### Solution: choosing the biaxial strain in the (010) plane that gives Al2In2SeS3 (Pm) its wanted mean nearest-neighbour distance

Question: which biaxial strain in the (010) plane gives Al2In2SeS3 (Pm) a mean nearest-neighbour distance of 2.4539 Å, within 0.0020 Å? It is answered by runs with PBEsol in GPAW 26.7.0. At settings other than -1.5, -0.75, 0, +0.75 and +1.5 %, no runs are possible.

Starting at -0.75 %, the result is 2.4313 Å. Known from physics: stretching a crystal usually moves its atoms apart. With the current value too low, the search moves to +0.75 % and obtains 2.4465 Å.

Next comes +1.5 %, the available setting nearest to +1.48 %, where a straight line through the last two runs reaches the target. It gives 2.4537 Å. That result is close enough to the target of 2.4539 Å, and the search stops after three runs.